# The band gap of Ga5In2P7 (R3m) as a function of biaxial strain in the (0001) plane

Using PBE in VASP 6.6.1, we look for the biaxial strain in the (0001) plane at which Ga5In2P7 (R3m) reaches a band gap of 0.83 eV, allowing a deviation of 0.01 eV. The calculations can only be run at the following settings: -1.5, -0.75, 0, +0.75 and +1.5 %.

We start at +0.75 % and obtain 0.75 eV.

That is too low, and a single run does not show which way to move, so a second run follows at -0.75 %. It gives 0.83 eV.

This result is close enough to the target of 0.83 eV, and the search stops after two runs.